WN (WC type) and the share of N replaced by P needed for a target lattice parameter c

To find where the lattice parameter c of WN (WC type) comes to 3.14 Å, within 0.01 Å, we vary the share of N replaced by P and calculate each setting with PBEsol in VASP. Each candidate setting must come from this list: 0, 33.3, 66.7, 83.3 and 100 %.

Starting at 33.3 %, we get 2.99 Å. That is too low, and one run does not show which way to go, so we try 83.3 %. It gives 3.14 Å. That meets the target of 3.14 Å within the tolerance, so no further runs are needed.